Results of the density search over crystals of space group P4/m

Which of the 9 crystals of space group P4/m has a density of 8.08 g/cm³, give or take 0.10 g/cm³? I checked one candidate at a time with MACE-MPA-0 calculations in MACE.

Each candidate's mean atomic mass was known in advance:

| candidate | mean atomic mass (u) |
|---|---|
| Fe5CuRh4 | 75 |
| Li5LaSi4 | 29 |
| Sr2TiSnO6 | 44 |
| Sr4ZrHf2TiO12 | 52 |
| Sr2HfSnO6 | 57 |
| Li2BiSbO6 | 44 |
| Sr2ZrSnO6 | 48 |
| CaHfB4C4 | 31 |
| Co4Ni5Pd | 64 |

Earlier results for crystals of space group P4/m show that those with a higher mean atomic mass mostly have a higher density as well, so I used that to guide the choice. I started with Fe5CuRh4, which gave 9.30 g/cm³. Too high, so I picked Co4Ni5Pd, whose mean atomic mass of 64 u is lower. Its result was 9.10 g/cm³. With the result too high, Sr2HfSnO6 came next because of its lower mean atomic mass (57 u). It gave 6.83 g/cm³. Unfortunately, the search ended without finding it. What the results and the search rule point to is a mean atomic mass between 57 u and 64 u, and there is no untested candidate left in that range. The closest value was that of Co4Ni5Pd, at 9.10 g/cm³.